**Volume per atom of SiSbTe3 (R-3) as a function of share of Te replaced by S**

The question addressed here is at which share of Te replaced by S the volume per atom of SiSbTe3 (R-3) comes to 28.1 Å³, allowing a deviation of 0.5 Å³. Calculations with r2SCAN+D3(BJ), run in VASP, are used to answer it. Calculations in this data set can be run only at 0, 33.3, 50, 83.3 and 100 %, and no intermediate settings are available.

The initial run is made at 100 % and gives 23.2 Å³. The search began at one end of the settings, where the result turned out too low. Only one direction was left open after that, and the following run, at 50 %, gave 28.2 Å³. As this lies within the tolerance of the target, the search ended at this point.